Among 9 crystals of space group P2/m, one was sought with a density of states near the Fermi level of 0.44 states/eV per atom, within 0.02 states/eV per atom. The r2SCAN calculations, run in the unnamed plane-wave code, took one candidate at a time. The structures used here had first been relaxed with PBEsol.

For each candidate, the mean atomic mass was known beforehand:

| candidate | mean atomic mass (u) |
|---|---|
| FeNiP4 | 39.74 |
| CrMoSe2C2 | 54.99 |
| Co8PdRu | 67.90 |
| Co3Ni4Cu | 59.39 |
| TiNb2Re | 104.97 |
| CrMoC2S2 | 39.35 |
| ReW3 | 184.43 |
| ZrNbMo2 | 94.01 |
| ErNbMo2 | 113.02 |

Earlier results for crystals of space group P2/m showed that those with a higher mean atomic mass mostly had a higher density of states near the Fermi level, and this guided the choice. The search began with ZrNbMo2, which gave 1.03 states/eV per atom. Too high, and the search moved to a lower mean atomic mass, choosing CrMoC2S2 (39.35 u), which gave 0.45 states/eV per atom. That was close enough to 0.44 states/eV per atom, so this crystal was the one the search had been looking for. It took two runs.